This search determines the biaxial strain in the (111) plane that brings the mean nearest-neighbour distance of KBr (rock salt) to 3.346 Å, within 0.001 Å. Calculations use PBE and are performed in VASP. Runs are available only at the following settings: -2.4, -1.6, -0.8 and 0 %.

First run: setting 0 %, result 3.354 Å.

As stretching a crystal usually moves its atoms apart, a value that is too high indicates on which side to continue. The next run uses -0.8 % and yields 3.345 Å.

The search is terminated: the tolerance is satisfied after two runs.